This search looks for the biaxial strain in the (001) plane at which the minimum direct gap of SnC (zinc blende) comes to 2.39 eV, within 0.03 eV, using LDA in CP2K 2026.2. For this question, the workflow performs runs at -1.5, 0, +1.5 and +3 % and at no intermediate setting.

At 0 %, the first calculation yields 2.28 eV. Too low, and with only one run the right direction is unclear, so we probe +3 %, which returns 1.80 eV. The result moves away from the target, so we reverse the direction and run at −1.5 %, obtaining 2.37 eV. After three runs, the setting −1.5 % gives 2.37 eV and so meets the target.